Question: at which biaxial strain in the (100) plane does the minimum direct gap of MgScGaSnN4 (Pm) reach 1.033 eV, within 0.009 eV? Calculations with PBE in VASP 6.6.1 answer it. Runs are available only at 0, +1.2, +2.4 and +3.6 %.

At 0 %, the first run gives 1.143 eV.

The first run used the setting at the end of the range, and its value was too high. Only settings on one side remain. The next run uses +2.4 % and gives 1.033 eV. This is within the tolerance. The search ends.